Which pressure gives CdO (rock salt) the lattice parameter a we want?

The task is to find the pressure at which CdO (rock salt) has a lattice parameter a of 4.6491 Å, within 0.0040 Å, using PBEsol calculations in the unnamed code. Not every setting is open to calculation. Runs can be carried out at 0, 2, 4, 6 and 8 GPa only.

Starting at 8 GPa, the calculation gives 4.6142 Å.

The result so far is too low, and physics points the way: pressure usually shortens the lattice parameters. Moving accordingly to 6 GPa gives 4.6317 Å.

A straight line through the last two runs reaches the target at about 4.0 GPa. The nearest available setting is 4 GPa, which gives 4.6499 Å.

With that, the target of 4.6491 Å is met within the tolerance after three runs.